Target: a mean nearest-neighbour distance of 2.498 Å for AlNi (CsCl type), within 0.002 Å, to be reached by adjusting the pressure. Runs use MACE-MPA-0 in MACE. Possible settings: 0, 4, 8 and 12 GPa only.

A first calculation at 4 GPa yields 2.480 Å. Next run: 0 GPa, chosen because the value is too low and pressure usually brings the atoms closer together. It gives 2.498 Å. This is within the tolerance, so the search ends.